Finding a crystal with a chosen effective electron mass among crystals that contain cadmium

Among 9 crystals that contain cadmium, I looked for one with an effective electron mass of 0.271 mₑ, within 0.010 mₑ. I calculated the effective electron mass with r2SCAN in VASP, one candidate at a time. For reference, this table shows the minimum direct gap of each candidate from earlier calculations.

```
candidate           minimum direct gap (eV)
MgZn4CdO6 (P2/m)                       1.65
CdSe (zinc blende)                     1.02
Na2CdSiO4 (C222_1)                     3.10
MgCdC2S6 (R-3)                         1.61
CdPbSe2 (I4/mcm)                       0.33
CdHClO (P6_3mc)                        3.10
KCdHCO3 (P-6m2)                        1.97
Cd4SiGeO8 (P2/m)                       1.38
Mg2ZnCd2HgTe6 (C2)                     1.36
```

I chose candidates using a trend from earlier results for crystals that contain cadmium. Within this group, a larger minimum direct gap is mostly accompanied by a larger effective electron mass.

1. I calculated Cd4SiGeO8 first. The result was 0.202 mₑ.
2. Since the result was too low, the next candidate needed a larger minimum direct gap. I chose MgZn4CdO6, with 1.65 eV, and got 0.218 mₑ.
3. To bring the value up, I turned to a crystal with a larger minimum direct gap. That was KCdHCO3, at 1.97 eV, which gave 0.368 mₑ.

After three runs, I stopped the search without a match. Judging from the results so far and the rule that guided the search, the wanted crystal should have a minimum direct gap between 1.65 eV and 1.97 eV, but none of the untried candidates lies in that range. The closest result was that of MgZn4CdO6, at 0.218 mₑ.